I used SCAN in VASP to find which of 11 crystals that contain selenium reaches a band gap of 1.01 eV. The tolerance was 0.08 eV, and each run covered one candidate. The crystal structures had been relaxed beforehand with PBE, a different method from the one used here. Below is the mean atomic mass of each candidate, known before the search.

| candidate | structure | mean atomic mass (u) |
|---|---|---|
| GeSe | R3m | 76 |
| AlAgSe2 | I-42d | 73 |
| Sn2Pb2TeSe2S | P4/mmm | 121 |
| BaSrCrBiSe6 | F-43m | 96 |
| Pb2TeSe | R-3m | 155 |
| AgBiSe2 | R-3m | 119 |
| RbK3Te4Se | Ima2 | 88 |
| Rb2SeBr6 | Fm-3m | 81 |
| Mn2TeSe | P-6m2 | 79 |
| Zr2HfSe6 | I4/mmm | 93 |
| Mg6Te2SeS3 | P31m | 48 |

I went by a trend seen in earlier results for crystals that contain selenium. Those with a higher mean atomic mass mostly have a smaller band gap.

The first candidate is Pb2TeSe. Its band gap comes out as 0.80 eV.

The result is below the target. I moved to a crystal with a lower mean atomic mass, Sn2Pb2TeSe2S with 121 u. It comes out at 0.00 eV.

With Sn2Pb2TeSe2S, the rule of thumb failed. Other factors besides mean atomic mass matter here. Since the value is too low, the next candidate should have a lower mean atomic mass. We take RbK3Te4Se (88 u) and find 0.98 eV.

That matches the target of 1.01 eV. The search ends with this crystal, after three runs.